Here we search for the strain along [111] under uniaxial stress that gives GdCdHgPt (F-43m) a volume per atom of 22.21 Å³, to within 0.01 Å³. The calculations are done with SevenNet-l3i5, using SevenNet 0.13.0. To answer this, we work with a short list of settings: 0, +0.8, +1.6 and +2.4 %. No other settings can be used for the runs.

The search starts at +1.6 %, where the result is 22.24 Å³. The value so far is too high. We know that stretching a crystal usually gives it more volume, so the next setting should lie on the side this points to. We try 0 %, which gives 22.18 Å³.

A straight line through the last two runs reaches the target at about +0.80 %. The nearest setting available is +0.8 %, and it gives 22.21 Å³. This run, at +0.8 %, gives 22.21 Å³ and so meets the target. We are done after three runs.